At which biaxial strain in the (001) plane does the volume per atom of NaAlSi (P4/nmm) come to 20.669 Å³, within a tolerance of 0.030 Å³? Calculations with PBEsol, carried out in VASP, are used to answer this. Runs were possible at 0, +0.75, +1.5 and +2.25 % only, and the discussion below is confined to these settings.

The search begins at 0 %, where the result is 20.475 Å³. At +0.75 %, the calculation gives 20.680 Å³. This setting was selected because the preceding value was too low and because stretching a crystal usually gives it more volume. As this value is within the tolerance of the target, the search is concluded, having required two runs in total.